The question was which of 16 crystals of the WC type has a linear thermal expansion coefficient at 300 K of 9.14 ×10⁻⁶/K, within 0.30 ×10⁻⁶/K. The linear thermal expansion coefficient at 300 K was calculated with PET-OMAD-S in UPET, for one candidate at a time. For each candidate the shear modulus was known beforehand from earlier calculations, as shown in the following table.

```
candidate  shear modulus (GPa)
TaP                        113
YTe                         42
MoC                        212
MgPt                        26
HfSe                        91
MoSb                        74
CuIr                        97
TiS                        110
ZrTe                        64
TaC                        129
NbC                        111
WC                         257
LiPt                        64
ZrS                         95
WSi                         96
NbAs                        87
```

Earlier results for crystals of the WC type show that those with a higher shear modulus mostly have a smaller linear thermal expansion coefficient at 300 K, and this was used to guide the choice of candidates. First, HfSe was calculated, with a result of 8.17 ×10⁻⁶/K. Too low, so the search moved to a lower shear modulus, choosing ZrTe at 64 GPa. It gave 9.06 ×10⁻⁶/K. After two runs, ZrTe was found to meet the target, with 9.06 ×10⁻⁶/K.